Which of 10 films that contain fluorine has a work function of 3.046 eV, within 0.100 eV? Candidates are calculated one at a time with PBEsol in VASP 6.6.1.

The following table gives the mean nearest-neighbour distance of every candidate. These values come from earlier calculations.

| candidate | crystal structure | film | mean nearest-neighbour distance (Å) |
|---|---|---|---|
| BaAgF6(11-20) | R-3m | 3.8 Å | 2.07 |
| ZnCdNF(11-20) | P3m1 | 8.5 Å | 2.04 |
| K2PdF4(001) | I4/mmm | 19.2 Å | 2.25 |
| Li2AgF6(100) | P4_2/mnm | 4.7 Å | 1.89 |
| CdCoF4(010) | Cmmm | 3.5 Å | 2.07 |
| CuF2(010) | P2_1/c | 9.3 Å | 1.91 |
| TiOF(0001) | R-3m | 17.3 Å | 2.09 |
| MgFeF4(100) | Cmmm | 10.0 Å | 1.98 |
| LiAgF2(10-10) | R-3m | 3.4 Å | 1.91 |
| NbSbF(11-20) | R3m | 4.6 Å | 2.34 |

For films that contain fluorine, earlier results indicate that the work function is mostly smaller when the mean nearest-neighbour distance is larger. This rule guided the next choice. The search begins with MgFeF4(100), which gives 5.450 eV. The result is too high, so a crystal with a larger mean nearest-neighbour distance is chosen next: K2PdF4(001), with 2.25 Å. It gives 3.014 eV. This is the crystal being searched for, and the search ends after two runs.